## Matching a required ionisation energy within films that contain phosphorus

The aim is to find which of 14 films that contain phosphorus has an ionisation energy of 5.233 eV, to within 0.050 eV. The ionisation energy is calculated for one candidate at a time with PBE in the unnamed code.

The mean nearest-neighbour distance of each candidate, known from earlier calculations, is listed below.

```
candidate         crystal structure                     film  mean nearest-neighbour distance (Å)
BP(11-20)                      R-3m                    6.4 Å                                1.805
InTlP2(11-20)                   R3m                    6.4 Å                                2.575
AlGa2As2P(11-20)               P3m1                    8.0 Å                                2.410
AlGa2SbP2(010)                    –  12 Å, Sb at the surface                                2.396
In2PN(11-20)                   P3m1                    5.8 Å                                2.236
Al2AsP(11-20)                   R3m                    4.0 Å                                2.348
Ga2SbP(11-20)                   R3m                    6.2 Å                                2.451
In2BSb2P(11-20)                P3m1                    8.4 Å                                2.426
ZnGeP2(110)                   I-42d                    7.8 Å                                2.321
Al2Ga2AsP3(010)                  Cm                    9.8 Å                                2.374
K4ZnP2(11-20)                  R-3m                    5.7 Å                                2.772
Al5As2P3(11-20)                 R3m                    5.9 Å                                2.386
Al4GaAs4P(11-20)                R3m                    4.0 Å                                2.386
In4As2PN(010)                    Cm                   10.3 Å                                2.385
```

Candidates are picked using a trend seen in earlier results for films that contain phosphorus, where a larger mean nearest-neighbour distance mostly goes with a lower ionisation energy.

The first calculation, for Al5As2P3(11-20), gives an ionisation energy of 5.454 eV. Since this lies above the target, the next candidate is Ga2SbP(11-20), with a larger mean nearest-neighbour distance of 2.451 Å. It gives 4.912 eV. The last two results, joined by a straight line, reach the target at a mean nearest-neighbour distance of approximately 2.413 Å. The next candidate is therefore AlGa2As2P(11-20) (2.410 Å), giving 5.221 eV. The search is complete after three runs, as this is the crystal sought.